Which biaxial strain in the (100) plane gives the target mean nearest-neighbour distance for SiO2 (I4/mmm)

To find out which biaxial strain in the (100) plane brought the mean nearest-neighbour distance of SiO2 (I4/mmm) to 1.6111 Å (within 0.0007 Å), I did a series of calculations in MACE with MACE-MPA-0. I was limited to runs at -2, -1, 0, +1 and +2 %, so no intermediate settings were tried.

The starting point was 0 %, and the run there gave 1.6155 Å. Since stretching a crystal usually moves its atoms apart and the current value was too high, the next run went to -2 %. That run gave 1.6110 Å. The result was within the tolerance, which ended the search after two runs.